We look for a band gap of 2.42 eV, within 0.06 eV, among 11 sheets that contain gallium. One crystal is calculated at a time. The method is LDA, and the program is CP2K. Earlier calculations give the mean nearest-neighbour distance for every candidate. They are listed here.

```
candidate           form  mean nearest-neighbour distance (Å)
GaSbTe3     single layer                                 2.87
Ga4Se3S         2 layers                                 2.39
NaGaSeS     single layer                                 2.55
GaHgSe2     single layer                                 2.52
GaInS2          2 layers                                 2.41
GaSb3Te5Se  single layer                                 2.81
Ga6Te3Se2S  single layer                                 2.46
NaGaSe2     single layer                                 2.63
GaGeTe      single layer                                 2.48
Ga5InS6     single layer                                 2.33
GaTlSeS         3 layers                                 2.50
```

Candidates are chosen with one trend in mind. In earlier results for sheets that contain gallium, those with a larger mean nearest-neighbour distance mostly show a smaller band gap.

First, NaGaSe2 is calculated. It gives 0.00 eV. This is too low. So a crystal with a smaller mean nearest-neighbour distance is next: Ga5InS6, with 2.33 Å. It gives 2.44 eV. This crystal meets the target. No further candidates were checked.